We searched for the biaxial strain in the (001) plane that brings the minimum direct gap of Ba3ZrTi2O9 (Amm2) to 2.663 eV within 0.004 eV, using r2SCAN in VASP 6.6.1. Runs are available only at -1, 0, +1 and +2 %.

At 0 %, the starting value is 2.720 eV. The value is too high. With only one point, the direction is unclear, so we try +2 %, which gives 2.748 eV. Since the last step led away from the target, a run at −1 % on the opposite side follows, yielding 2.666 eV. This lies close enough to the target of 2.663 eV, and the search is complete after three runs.

Every run, listed in the order it was made:

```
strain (%)  minimum direct gap (eV)
0                             2.720
2                             2.748
−1                            2.666
```